Target: a density of 9.18 g/cm³ for FeRuBi2O6 (R3), within 0.01 g/cm³. The strain along [0001] under uniaxial stress is varied in PBEsol runs with VASP 6.6.1. Runs are possible only at 0, +1.2, +2.4 and +3.6 %.

The search starts at 0 %, which gives 9.20 g/cm³. Stretching a crystal usually lowers its density. With the current value too high, the next setting is +2.4 %, which yields 9.08 g/cm³.

The target lies between the results at 0 % and +2.4 %, so the next run is at +1.2 %, between them: 9.14 g/cm³. No setting meets the target 9.18 g/cm³. The neighbouring settings 0 % and +1.2 % bracket it without either result falling within tolerance, and 0 % comes closest with 9.20 g/cm³. Linear interpolation between them puts the target near +0.4 %.